The aim is to identify, among 10 crystals that contain tungsten, a crystal whose formation energy is -0.717 eV/atom within 0.100 eV/atom. Calculations with PBE in the unnamed plane-wave code are performed on one candidate at a time.

The candidates and their known values of the mean atomic mass are presented in the following table.

```
candidate           mean atomic mass (u)
Nb2WCN2 (P3m1)                      68.3
TiVWC (R3m)                         73.7
TiRuW2O8 (Pm)                       53.7
WB (I4_1/amd)                       97.3
Ti3W3SiGe2 (P-62m)                  96.5
NbW (CsCl type)                    138.4
W5Ge3 (P6_3/mcm)                   142.1
Ta2WSi3C6 (P3m1)                    58.5
MgWO4 (I4_1/amd)                    45.4
HfNb2WO8 (C2/m)                     56.3
```

For crystals that contain tungsten, the mean atomic mass and the formation energy have been found to rise together in most cases, which informs the selection of the next candidate.

1. For MgWO4, the first candidate, the formation energy is found to be -2.341 eV/atom.
2. This result is too low, so a crystal with a higher mean atomic mass is taken next: Ti3W3SiGe2, whose mean atomic mass is 96.5 u. It gives -0.387 eV/atom.
3. Because this value is above the target, the next calculation concerns TiVWC, whose mean atomic mass is lower, at 73.7 u. It returns -0.209 eV/atom.
4. The calculation for TiVWC departs from the target rather than approaching it. This indicates that other factors besides the mean atomic mass play a part. The search goes on. Since the value exceeds the target, the search turns to a crystal with a lower mean atomic mass, namely HfNb2WO8 (56.3 u). The result is -2.496 eV/atom.
5. Joining the last two results by a straight line indicates a mean atomic mass of roughly 69.8 u for the target. The nearest remaining candidate is Nb2WCN2 (68.3 u), which gives -0.756 eV/atom.

This crystal is therefore the one sought, and the search concludes.